# The density of GeO2 (Fd-3m) as a function of the biaxial strain in the (110) plane

To determine the biaxial strain in the (110) plane at which GeO2 (Fd-3m) attains a density of 2.72 g/cm³, within 0.01 g/cm³, a series of PBEsol calculations was carried out in GPAW 26.7.0. Calculations are available only at -2, -1, 0, +1 and +2 %, so the search is confined to these settings.

Starting at −2 %, the calculation gives 2.75 g/cm³.

It is known that stretching a crystal usually lowers its density. As the result so far was too high, the search continued with −1 %, yielding 2.72 g/cm³. This lies within the tolerance, and the search ended there.